Find one of 9 crystals of space group R3m that contain carbon whose density is 7.2 g/cm³, within 0.2 g/cm³. You compute the candidates one after another using rev-vdW-DF2 in CP2K.

The table gives the mean atomic mass, already known, for every candidate.

| candidate | mean atomic mass (u) |
|---|---|
| Si5GeC4 | 26.1 |
| GePb5C4 | 115.7 |
| HfSiC2 | 57.6 |
| GeSn5C4 | 71.4 |
| AgCSN | 41.5 |
| NbSiC2 | 36.3 |
| Ge3C | 57.5 |
| TiTaC2 | 63.2 |
| SiSnPbC | 91.5 |

Among crystals of space group R3m that contain carbon, those with a higher mean atomic mass mostly have a higher density in earlier results, and this guides our choice.

The first candidate is Si5GeC4, and its density comes out as 3.4 g/cm³. Too low, so you choose GeSn5C4, whose mean atomic mass is higher at 71.4 u. The calculation gives 6.2 g/cm³. A linear estimate from the last two results points to a mean atomic mass near 87.6 u. The closest remaining candidate is SiSnPbC (91.5 u), which yields 7.3 g/cm³. With 7.3 g/cm³, SiSnPbC is close enough to 7.2 g/cm³, and you stop after three runs.